We look for the biaxial strain in the (001) plane that brings the mean nearest-neighbour distance of SiGe (Imm2) to 2.402 Å, with a tolerance of 0.001 Å. The calculations use PBE as implemented in VASP. The choice is restricted to the settings -1.5, -1, -0.5 and 0 %, since runs are possible at these values only.

The search begins at -1 %, with a result of 2.389 Å.

So far the value is too low. Since stretching a crystal usually moves its atoms apart, the next run moves to the side that this points to, with 0 %, and gives 2.402 Å.

This meets the tolerance, and the search ends here, having taken two runs in total.